Matching a desired density within crystals of space group I4/mmm

The aim is to identify, from 9 crystals of space group I4/mmm, a crystal whose density equals 15.074 g/cm³ with a tolerance of 0.500 g/cm³. Candidates are calculated one after another with r2SCAN in the unnamed plane-wave code. For each candidate, the mean atomic mass is available in advance and is shown below.

```json
[
  {"candidate": "Ba8As4H2O", "mean atomic mass (u)": 94},
  {"candidate": "SrC2", "mean atomic mass (u)": 37},
  {"candidate": "Al3GaP2N2", "mean atomic mass (u)": 30},
  {"candidate": "Ba2Fe2Se2OF2", "mean atomic mass (u)": 66},
  {"candidate": "InAu3", "mean atomic mass (u)": 176},
  {"candidate": "La2PO2", "mean atomic mass (u)": 68},
  {"candidate": "Sr2Ti2P2OF2", "mean atomic mass (u)": 43},
  {"candidate": "In4Ag", "mean atomic mass (u)": 113},
  {"candidate": "Pt2W", "mean atomic mass (u)": 191}
]
```

The choice of candidates is guided by the observation, from earlier results for crystals of space group I4/mmm, that a higher mean atomic mass tends to coincide with a higher density.

For the first candidate, Ba2Fe2Se2OF2, the calculated density is 5.781 g/cm³. With the value too low, a higher mean atomic mass is sought, and InAu3 (176 u) is selected. It returns 15.949 g/cm³. The result is above the target, so In4Ag, with a lower mean atomic mass of 113 u, is calculated next and gives 7.890 g/cm³. The search concludes without identifying a suitable crystal. The data gathered so far, together with the search criterion, place the required mean atomic mass in the range 113 u to 176 u, yet no candidate still awaiting calculation lies in this range. The nearest value, 15.949 g/cm³, belongs to InAu3.